# Finding the biaxial strain in the (0001) plane that gives MoTeS (P3m1) the wanted density

We want the biaxial strain in the (0001) plane at which MoTeS (P3m1) has a density of 6.159 g/cm³, within 0.020 g/cm³. The calculations for this are done with rVV10 in Quantum ESPRESSO. We can only run the calculations at the following settings: -2, -1, 0, +1 and +2 %. Values in between are not available.

We start at 0 % and get 6.347 g/cm³. The current result is too high. We can use what we know, namely that stretching a crystal usually lowers its density, to pick +2 % as the next setting. It gives 6.159 g/cm³. Good, that lies within the tolerance of the target value. The search ends here.